## Finding a crystal with a chosen bulk modulus among crystals that contain arsenic

The question in this section is which of 15 crystals that contain arsenic has a bulk modulus of 79.6 GPa, to within 2.0 GPa. The bulk modulus was calculated one candidate at a time with PET-MAD-S 1.6+D3(BJ) in UPET.

For each of the candidates, the mean nearest-neighbour distance is known from previous calculations. These values are given below.

| candidate | mean nearest-neighbour distance (Å) |
|---|---|
| Y5AlAs6 (P-6m2) | 2.7736 |
| GaInAsN (P3m1) | 2.1900 |
| In3SbAsP (Cm) | 2.6069 |
| Al2GaIn2As5 (Pm) | 2.4823 |
| Al2Ga2SbAs3 (Amm2) | 2.4720 |
| Al7InAs2P6 (C2) | 2.3846 |
| Al4AsP3 (I2_12_12_1) | 2.3735 |
| Ga6In6Sb9AsP2 (P1) | 2.5580 |
| GaAlAs2 (P3m1) | 2.4442 |
| Al4As3P (Pmm2) | 2.4088 |
| AlGa3Bi2As2 (Cm) | 2.5249 |
| CdGeAs2 (I-42d) | 2.4848 |
| LiAsBr4 (R-3m) | 2.7208 |
| Ga5AsP4 (R3m) | 2.3538 |
| NbAlAs2Br2 (Pm) | 2.5019 |

Earlier results for crystals that contain arsenic show that those with a larger mean nearest-neighbour distance mostly have a lower bulk modulus, and this was used to guide the choice of candidates.

1. For the first candidate, AlGa3Bi2As2, the bulk modulus is 54.3 GPa.
2. The value is below the target, so the next candidate has a smaller mean nearest-neighbour distance. This is Ga5AsP4 (2.3538 Å), which gives 77.8 GPa.

As this falls within the tolerance, this crystal is the one sought, and no further crystals were examined.